The task is to find, among 11 crystals of three elements, one whose volume per atom is 11.2 Å³ to within 0.5 Å³. Each candidate is calculated in turn with PBE in VASP 6.6.1.

To guide the search, we use the mean atomic mass of each candidate, which is already available:

```
candidate   structure  mean atomic mass (u)
Pd2SiGe        Pmc2_1                  78.4
Nb5Ni4Si4        I4/m                  62.4
Sr2Ni2Sn         C2/c                  82.3
WGeO4            P2/c                  53.4
NiCu2Ag        P4/mmm                  73.4
BaLa2V5      P6_3/mmc                  83.7
GeSiC2          P-4m2                  31.2
Zr9Cr4Si     P6_3/mmc                  75.5
GeSn5O6            Cm                  63.5
LiInTe2         I-42d                  94.2
Pr6Fe4Pt13      Im-3m                 156.7
```

Earlier calculations on crystals of three elements show that the volume per atom mostly increases with the mean atomic mass. This rule, which we apply only to crystals of three elements, guides the choice. A calculation for Sr2Ni2Sn comes first and yields 23.8 Å³. The result is above the target. The next candidate should have a lower mean atomic mass, so we take GeSiC2 (31.2 u) and obtain 11.3 Å³. That matches the target of 11.2 Å³, and the search is complete.